Finding the pressure that gives Ti (P6/mmm) a desired volume per atom

The question here is at which pressure the volume per atom of Ti (P6/mmm) reaches 17.59 Å³, within 0.08 Å³. Calculations with vdW-DF in SIESTA are used to answer it. Calculations are available only at the following settings: 0, 3, 6 and 12 GPa.

We begin at 6 GPa and obtain 16.75 Å³. The value so far is too low. Since pressure lowers the volume per atom, the next setting to try is 0 GPa, which gives 17.59 Å³. The result lies within the tolerance of the target value, so no further runs are needed.